This record follows a search for the biaxial strain in the (100) plane that brings the in-plane stress of GaInBiAs (Pmm2) to 1.265 GPa, within 0.200 GPa. All runs used PBE in VASP 6.6.1. Keep in mind that runs exist for -2.4, -1.2, +1.2 and +2.4 % only.

A first calculation at +1.2 % yields 0.755 GPa. Given that the value is too low and that more stretching needs more tensile stress, the appropriate next setting is +2.4 %. It yields 1.379 GPa.

The result lies within the tolerance, and no further runs are needed. An interpolation between the runs suggests that exactly 1.265 GPa corresponds to about +2.18 %.